We want to find the biaxial strain in the (0001) plane at which ZnSiN2 (P3m1) has a volume per atom of 10.8 Å³, to within 0.1 Å³. The calculations are done with PBEsol in VASP. Each run must use one of the settings -2, -1, 0, +1 and +2 %. Other settings are not available.

Run 1 is made at +1 %. Result: 10.6 Å³. Known from physics: stretching a crystal usually gives it more volume. With the current value too low, the search moves to +2 % and obtains 10.8 Å³. This lies within the tolerance around the target of 10.8 Å³, so the search ends after two runs.